# Screening crystals of space group I4/mmm by density

Looking among 13 crystals of space group I4/mmm for a density of 9.1 g/cm³ within 0.3 g/cm³. Density is calculated for one candidate at a time, with PET-OMat-S in UPET 0.3.1.

Each candidate with its known mean atomic mass:

```
candidate  mean atomic mass (u)
BaZn2B2                    57.9
Na5BrCl4                   33.7
TiMo2                      79.9
Fe4Ni                      56.4
SrHg2Si2                  109.0
TaNb2C3                    67.1
Zr4CN3                     52.4
Ni                         58.7
CeFe2Si2                   61.6
Mg3SeS2                    36.0
LiAg2BN2                   43.6
Co3Cu2Pt2                  99.2
YRu2P2                     70.6
```

Earlier results for crystals of space group I4/mmm show that those with a higher mean atomic mass mostly have a higher density. This guides the choice. Beginning with Co3Cu2Pt2, the result is 13.0 g/cm³. The result is too high, so TaNb2C3 follows, its mean atomic mass lower at 67.1 u. Result 9.8 g/cm³. By a straight line through the last two points, the target lies near 60.1 u in mean atomic mass. Ni (58.7 u) is nearest and gives 9.0 g/cm³. This crystal meets the target of 9.1 g/cm³ within tolerance. Search ends.